# Searching point defects in crystals that contain nitrogen for a target defect formation energy

Which of 11 point defects in crystals that contain nitrogen has a defect formation energy of 5.3 eV, within 0.2 eV? We calculate the defect formation energy for one candidate at a time, with MACE-MPA-0 in MACE.

For each candidate, the outward shift of the neighbours comes from earlier calculations. They are listed here.

```
candidate   crystal structure                                                                              defect  mean outward shift of neighbours (Å)
Nb6CN2                  P-3m1                                                         N vacancy, cell of 35 atoms                                  0.01
TaNbN2                  P-6m2                                                 Nb-on-Ta antisite, cell of 36 atoms                                  0.02
Sc3AlN4                P4/mmm                                          Sc vacancy (site 2 of 2), cell of 31 atoms                                  0.11
SiGe5N8                    Pm                                           N vacancy (site 4 of 8), cell of 27 atoms                                 -0.11
Y3Al2InN6                P31m                                                        Al vacancy, cell of 35 atoms                                  0.50
Ta2NbVN4                   Cm                                    V-on-Ta antisite (site 1 of 2), cell of 24 atoms                                 -0.02
AlBN2                    P3m1                                                  B-on-Al antisite, cell of 36 atoms                                 -0.20
Li2SnN2                 P-3m1                                                        Sn vacancy, cell of 44 atoms                                  0.16
Sc3Al2InN6                 C2                                          Al vacancy (site 2 of 2), cell of 35 atoms                                  0.19
Hf4TiCN4                  R3m                                           N vacancy (site 1 of 4), cell of 29 atoms                                  0.07
Sc2InN3                 P-3m1  N vacancy (next to 6 Sc), +3% biaxial strain in the (0001) plane, cell of 23 atoms                                  0.08
```

A rule of thumb guides the next pick. In earlier results for point defects in crystals that contain nitrogen, those with a larger outward shift of the neighbours mostly have a higher defect formation energy.

First up is the Nb-on-Ta antisite in TaNbN2, with a defect formation energy of 0.0 eV. To bring the value up, we need a larger outward shift of the neighbours. The Al vacancy in Y3Al2InN6 has 0.50 Å and gives 6.2 eV. To bring the value down, we need a smaller outward shift of the neighbours. The Al vacancy in Sc3Al2InN6 has 0.19 Å and gives 5.4 eV. The result is within the tolerance of the target value. This crystal is the answer.